### Target strain normal to the plane for GaInP2 (P3m1): search over biaxial strain in the (0001) plane

The aim is to find the biaxial strain in the (0001) plane at which the strain normal to the plane of GaInP2 (P3m1) reaches 1.0 %, within 0.1 %. This is determined by calculations with r2SCAN in VASP. Calculations are available only at the following settings: -2.4, -1.2, +1.2 and +2.4 %.

The first run, at -1.2 %, gives 0.5 %.

It is known that a crystal that is stretched in a plane usually gets thinner across it. As the value was too low, the search moved to -2.4 %, and the result was 1.0 %.

This is within the tolerance, and the search was stopped after two runs.